Using PBE in VASP 6.6.1, I looked for the biaxial strain in the (110) plane at which the volume per atom of Ta4Co2WMo (P4/mmm) equals 15.956 Å³ to within 0.020 Å³. Only the following settings could be computed: 0, +0.75, +1.5 and +2.25 %.

I started at 0 % and got 15.810 Å³.

So far the value was too low. It is well established that stretching a crystal usually gives it more volume, so the next setting to try was +0.75 %, and it gave 15.944 Å³. Since this is within the tolerance, there was no need for another run.